An electron affinity of 4.277 eV, within 0.050 eV, was sought among 9 films that contain tellurium by calculating one candidate at a time with rev-vdW-DF2 in VASP. The geometries were taken from an earlier relaxation with PBEsol.

Values of the band gap, obtained in earlier calculations, are available for all candidates and are listed below.

| candidate | crystal structure | film | band gap (eV) |
|---|---|---|---|
| Ge3TeSeS(010) | Cm | 7.9 Å | 0.7 |
| InTlTe2(101) | I4/mcm | 8.1 Å | 0.8 |
| TeSe5(100) | C2 | 5.3 Å | 0.4 |
| Pb2TeS(110) | P4/mmm | 6.3 Å | 0.9 |
| PbTe(001) | rock salt | 16.1 Å | 0.8 |
| LiSbTe2(100) | P-42_1m | 7.3 Å | 0.8 |
| Ge4Sn2Te3Se3(010) | Cm | 18.8 Å | 0.3 |
| ZnTe(10-10) | wurtzite | 14.8 Å | 1.5 |
| In2TeS(100) | Pmn2_1 | 6.3 Å | 0.2 |

Earlier results for films that contain tellurium show that those with a larger band gap mostly have a smaller electron affinity. This relation was used to guide the choice of candidates. The calculation for PbTe(001), taken first, gave 3.932 eV. This result is too low, so a candidate with a smaller band gap was taken next: Ge3TeSeS(010), with a band gap of 0.7 eV. It gave 4.257 eV. The result matches the target of 4.277 eV, and the search among the crystals was ended.